Which of 10 crystals that contain hafnium has a mean nearest-neighbour distance of 2.2432 Å, within 0.0300 Å? The mean nearest-neighbour distance is calculated with PW91 in VASP 6.6.1, one candidate at a time. Listed below is the mean atomic mass, already available, for each candidate.

```
candidate    structure  mean atomic mass (u)
HfSiC2           P-4m2                 57.65
Hf2InC        P6_3/mmc                120.95
HfW2       cubic Laves                182.06
ZrHfSe4          P-4m2                 97.60
HfO2            Pca2_1                 70.16
HfSnSe4          P-4m2                102.18
HfO2            rutile                 70.16
BaSrHf2O6       P4/mmm                 67.79
KLaHf2O6          Amm2                 63.10
Hf3N4            I-43d                 84.50
```

For crystals that contain hafnium, earlier results indicate that the mean nearest-neighbour distance is mostly larger where the mean atomic mass is higher. This serves as a guide.

1. The calculation for ZrHfSe4, the first candidate, yields 2.6849 Å.
2. A value above the target calls for a lower mean atomic mass. The choice is KLaHf2O6, whose mean atomic mass is 63.10 u, and its result is 2.1924 Å.
3. A linear estimate places the target at a mean atomic mass of about 66.66 u. Among those not yet calculated, BaSrHf2O6 comes closest with 67.79 u. It yields 2.2471 Å.

The target was 2.2432 Å. This crystal meets it within the tolerance, so the search stops here.